This search concerned the biaxial strain in the (001) plane needed for Ti2Pt2SiGe (P-4m2) to reach a density of 9.641 g/cm³, within 0.008 g/cm³. The density was calculated with PBEsol, using VASP 6.6.1. Only the settings -0.75, 0, +0.75 and +1.5 % were available for the runs.

The search began at 0 %, which gave 9.589 g/cm³. Because stretching a crystal usually lowers its density, and the value obtained so far was too low, the appropriate next setting was -0.75 %. It gave 9.645 g/cm³. This met the target within the tolerance, which concluded the search. Interpolation between the runs put the setting for exactly 9.641 g/cm³ at about -0.696 %.